This part of the data set asks at which biaxial strain in the (0001) plane the minimum direct gap of LiHF2 (R-3m) reaches 8.64 eV, within 0.01 eV. The answer comes from calculations with revPBE+D3(BJ) in CP2K. Calculations exist at -2, -1, 0, +1 and +2 %. Settings in between were not run.

At 0 %, the first calculation gives 8.52 eV. Since the value is too low and the direction is not yet known, a second run is made at +2 %. The result is 8.39 eV. Drawing a straight line through the last two results puts the target near −1.8 %. The closest setting that can be used is −2 %, and it gives 8.64 eV. That lies close enough to the target of 8.64 eV, so no further runs are needed.